# The band gap of films that contain zinc: a screening study

Calculations with PBEsol in the unnamed plane-wave code are made one candidate at a time to find which of 13 films that contain zinc has a band gap of 2.09 eV, within 0.08 eV.

Values of mean nearest-neighbour distance for all candidates are available from previous calculations:

```
candidate           crystal structure    film  mean nearest-neighbour distance (Å)
Zr6ZnSb2(10-10)                 P-62m   6.6 Å                               2.7957
ZnCdHg4Se6(010)                    Cm   6.4 Å                               2.5358
Zn2Cd3Te3S2(11-20)                R3m   8.5 Å                               2.5157
Zn2CdHg2Te5(010)                 Imm2   4.5 Å                               2.6503
Mg2Zn2HgSe5(100)                I-4m2   6.2 Å                               2.4721
Mg2Zn2SeS3(11-20)                P3m1   9.9 Å                               2.3422
MgZnO2(11-20)                    P3m1   9.8 Å                               1.9261
ZnHgSeS(11-20)                   P3m1   8.1 Å                               2.3906
HfZnBi(110)                    P4/mmm   6.8 Å                               2.7580
Zn6As3BrCl2(10-10)               P31m  18.5 Å                               2.3645
Zn2BeTeSe2(11-20)                P3m1   6.0 Å                               2.3150
ZnAl4As4Se(11-20)                 R3m   6.0 Å                               2.4165
Zn3CdO4(11-20)                   P3m1   4.9 Å                               1.9200
```

Among films that contain zinc, those with a larger mean nearest-neighbour distance have mostly had a smaller band gap in earlier results, and the search uses this as a guide.

1. Candidate 1 is ZnCdHg4Se6(010), and the result is 0.99 eV.
2. The result is too low. The next candidate, Zn2BeTeSe2(11-20), has a smaller mean nearest-neighbour distance (2.3150 Å) and gives 1.68 eV.
3. The value lies below the target, so MgZnO2(11-20), whose mean nearest-neighbour distance is smaller at 1.9261 Å, is calculated next. It gives 2.07 eV.

This crystal therefore meets the criterion, and the search stops after three runs.